This section describes a search among 12 crystals that contain arsenic for an isotopically pure lattice thermal conductivity at 300 K of 26.88 W/(m K), within a tolerance of 2.00 W/(m K). Each candidate was calculated in turn with PET-OMAD-S as implemented in UPET.

For each candidate, the Debye temperature is already known from earlier calculations, as listed below.

```
candidate	structure	elastic Debye temperature (K)
AlIn2As3	I-4m2	260.1
In4SbAsP2	I-42m	240.4
AlGa2As3	I-4m2	324.6
Al3BAs4	P-43m	395.6
AlTlAsP	R3m	259.2
ZnGeAs2	I-42d	308.6
In6Sb2AsP3	P3m1	224.6
AlBAs2	P-4m2	440.0
In2BiAs	I-42d	172.9
In6SbAs4P	P3m1	202.4
Ga6Sb2AsP3	P3m1	307.6
Ga3AsP2	P3m1	365.2
```

In earlier results for crystals that contain arsenic, the Debye temperature and the isotopically pure lattice thermal conductivity at 300 K mostly rise together, so that a higher Debye temperature goes with a higher isotopically pure lattice thermal conductivity at 300 K. We use this to pick candidates.

The search begins with Ga3AsP2. Its isotopically pure lattice thermal conductivity at 300 K is 33.80 W/(m K).

Too high a value calls for a lower Debye temperature. The next candidate is AlGa2As3, at 324.6 K, and it gives 26.90 W/(m K).

With this result, the crystal is identified after two runs.